To determine the biaxial strain in the (0001) plane that gives Mo2TeSeS2 (P3m1) a volume per atom of 18.79 Å³ (within 0.07 Å³), I performed calculations with PET-OMat-S+D3(BJ) in UPET 0.3.1. The available data are limited to the settings -2.4, -1.2, 0, +1.2 and +2.4 %.

The first run, at 0 %, gives 19.46 Å³. It is known that stretching a crystal usually gives it more volume. With the current value too high, this points me towards −1.2 %, where the result is 19.12 Å³. A linear estimate from the last two results places the target near −2.4 %. I therefore ran at −2.4 %, the closest setting available, which gives 18.77 Å³. The result falls within the tolerance, and three runs were enough to reach it.